Which of 13 crystals of space group Cm that contain nitrogen has a mean nearest-neighbour distance of 2.0207 Å, within 0.0100 Å? We calculate the mean nearest-neighbour distance one candidate at a time with PBE in the unnamed plane-wave code.

The following table gives the known mean atomic mass for each candidate.

\begin{tabular}{lr}
\hline
candidate & mean atomic mass (u) \\
\hline
Al2GaN3 & 28 \\
ScAl2Ga2InN6 & 36 \\
YGaIn2N4 & 56 \\
TaW5N6 & 99 \\
W2MoN3 & 84 \\
Al3Ga2InN6 & 35 \\
TaCr5N6 & 44 \\
Al2Ga6PN7 & 38 \\
In4As2PN & 82 \\
AlGa3In3BN8 & 44 \\
Zr2Hf4C3N3 & 81 \\
In8PN7 & 65 \\
ScGa3In2N6 & 47 \\
\hline
\end{tabular}

Among crystals of space group Cm that contain nitrogen, a higher mean atomic mass mostly goes with a larger mean nearest-neighbour distance, according to earlier results. The search uses this to pick candidates.

1. For ScAl2Ga2InN6, the first candidate, we get 1.9559 Å.
2. Too low. We therefore turn to TaCr5N6, whose mean atomic mass is higher at 44 u, and obtain 2.0119 Å.

This crystal is the one the search looks for, so it ends here.